At which biaxial strain in the (10-10) plane does the mean nearest-neighbour distance of MgZn5Se6 (P3m1) reach 2.4258 Å, within 0.0010 Å? We answer this with LDA calculations in VASP. The available settings are -0.8, 0, +0.8 and +1.6 %. No other settings can be run.

We start at −0.8 %. The result is 2.4163 Å. So far the result is too low. We know that stretching a crystal usually moves its atoms apart. This points to +0.8 %, which gives 2.4329 Å. A linear estimate from the last two runs points to about +0.12 %. We run the nearest setting, 0 %, and get 2.4257 Å. The value is close enough. The search ends after three runs.